## Search for the biaxial strain in the (001) plane at which Ga2Fe3Co3C (P4mm) reaches a target volume per atom

For Ga2Fe3Co3C (P4mm), the biaxial strain in the (001) plane is varied until the volume per atom is 11.31 Å³ within 0.01 Å³. All runs use PBE in GPAW 26.7.0. The available settings are limited to -1, -0.5, 0, +0.5 and +1 %.

Starting at 0 % gives 11.28 Å³.

So far the result is too low, and because stretching a crystal usually gives it more volume, the search moves to +0.5 %: 11.31 Å³.

This meets the target within the tolerance. The search ends after two runs.